### Finding a wanted electronic permittivity among crystals that contain rubidium

Here we go through 12 crystals that contain rubidium, calculating the electronic permittivity of one at a time with PBEsol in VASP 6.6.1, until one reaches 2.282 within 0.090. Earlier calculations give the minimum direct gap for every candidate, as listed here.

| candidate | minimum direct gap (eV) |
|---|---|
| RbClO4 (P4_2/nmc) | 5.56 |
| RbLaTiO4 (I4mm) | 2.50 |
| Rb2ClF (P4/mmm) | 4.77 |
| RbI (rock salt) | 3.79 |
| Rb2Te (antifluorite) | 2.14 |
| CsRbICl (P4mm) | 4.10 |
| Rb3BrCl2 (P-3m1) | 4.43 |
| RbTcO4 (I4_1/a) | 3.58 |
| RbKAl2F8 (Cmmm) | 7.13 |
| RbHf2InO6 (P4/mmm) | 1.61 |
| Rb2Pt3S4 (Fmmm) | 1.45 |
| Rb2Ca2BrCl5 (Cmmm) | 4.64 |

Earlier work on crystals that contain rubidium shows that their electronic permittivities mostly fall as their minimum direct gaps grow, so the minimum direct gap of a candidate is a fair guide to its electronic permittivity.

For Rb2Ca2BrCl5, the first candidate, the electronic permittivity is 2.754. This is too high, so we go to a crystal with a larger minimum direct gap: RbClO4, whose minimum direct gap is 5.56 eV. It gives 2.197. This crystal meets the target of 2.282, so the search stops after two runs.